At which biaxial strain in the (001) plane does W4Si7Ge (Pm) reach a volume per atom of 13.81 Å³, within 0.03 Å³? MACE-MPA-0 calculations in MACE answer this. Runs can be made at -1.6, -0.8, 0, +0.8 and +1.6 % only.

At 0 %: 13.71 Å³.

The current value is too low. As stretching a crystal usually gives it more volume, +0.8 % is the setting to try next. It gives 13.86 Å³. Result: no setting found. 13.81 Å³ falls between the values for 0 % and +0.8 %. Closest: +0.8 % (13.86 Å³). Straight-line estimate: about +0.53 %.